Using Tersoff in LAMMPS, we calculate the Debye temperature of 10 crystals that contain silicon in sequence until one reaches 1758.9 K within 9.0 K.

The candidates and their volume per atom, as obtained in earlier calculations, are:

| candidate | volume per atom (Å³) |
|---|---|
| SiC7 (P-43m) | 6.7 |
| Si5Ge9 (R3m) | 21.7 |
| Si7C (P-43m) | 17.0 |
| SiGe (P3m1) | 21.3 |
| Si7Ge (P-43m) | 20.3 |
| Si13Ge (Cm) | 20.2 |
| Si9Ge (R3m) | 20.3 |
| SiGe (P-3m1) | 21.3 |
| Si3Ge (P-4m2) | 20.6 |
| Si13Ge (R3m) | 20.2 |

Prior data on crystals that contain silicon link a larger volume per atom with a lower Debye temperature in most cases. This relation directs the search.

We start with Si13Ge (R3m), which gives 549.1 K. Since the value lies below the target, we choose SiC7, a crystal with a smaller volume per atom (6.7 Å³). It returns 1759.5 K. No further candidates need to be examined, since this crystal meets the tolerance.